# Search for a target ionisation energy among films that contain indium

Among 12 films that contain indium, the one with an ionisation energy of 5.67 eV, within 0.03 eV, is sought. Candidates are calculated one after another with PBE, using GPAW.

The candidates and their mean nearest-neighbour distances, taken from earlier calculations, are as follows.

\begin{tabular}{lrrr}
\hline
candidate & crystal structure & film & mean nearest-neighbour distance (Å) \\
\hline
GaInSb2(11-20) & R3m & 4.5 Å & 2.695 \\
Al2InP2N(11-20) & P3m1 & 5.6 Å & 2.179 \\
In2Te3(11-20) & R-3m & 8.6 Å & 2.835 \\
AlIn2SbAs2(11-20) & P3m1 & 6.6 Å & 2.604 \\
InSb(10-10) & wurtzite & 4.0 Å & 2.842 \\
LiInTe2(11-20) & P3m1 & 4.6 Å & 2.706 \\
InN(110) & zinc blende & 3.6 Å & 2.066 \\
Al2In3As4P(010) & Cm & 8.4 Å & 2.488 \\
InBiO3(100) & Pnma & 6.1 Å & 2.129 \\
InAlSb2(11-20) & P3m1 & 4.5 Å & 2.690 \\
In2BAs3(11-20) & P3m1 & 4.1 Å & 2.321 \\
AlInSbP(11-20) & P3m1 & 8.5 Å & 2.513 \\
\hline
\end{tabular}

For films that contain indium, a larger mean nearest-neighbour distance has in earlier results usually been accompanied by a lower ionisation energy. The next candidate was selected accordingly.

The first calculation, for InSb(10-10), yields an ionisation energy of 4.84 eV. To raise the result, a candidate with a smaller mean nearest-neighbour distance is selected: InBiO3(100) (2.129 Å), giving 5.65 eV. As the result lies within the tolerance, the search ended with this crystal.